For BaZrAl8 (C2/m), we look for the strain along [010] under uniaxial stress that gives a mean nearest-neighbour distance of 2.7184 Å within 0.0005 Å. The mean nearest-neighbour distance is calculated with MACE-MPA-0, using MACE 0.3.16. For this question, the set of allowed settings is fixed: 0, +1.2, +2.4 and +3.6 %.

Run 1 is at 0 % and gives 2.7167 Å.
The next run uses +2.4 % and gives 2.7229 Å. This choice follows from two facts: the value so far is too low, and stretching a crystal usually moves its atoms apart.
A linear estimate from the last two runs puts the target near +0.7 %. We use the closest available setting, +1.2 %. It gives 2.7193 Å.
The search ends without a match. The target of 2.7184 Å lies between the results for the neighbouring settings 0 % and +1.2 %, but neither result is within the tolerance. The closer of the two is +1.2 %, with 2.7193 Å. A straight line between the two results reaches the target at about +0.8 %.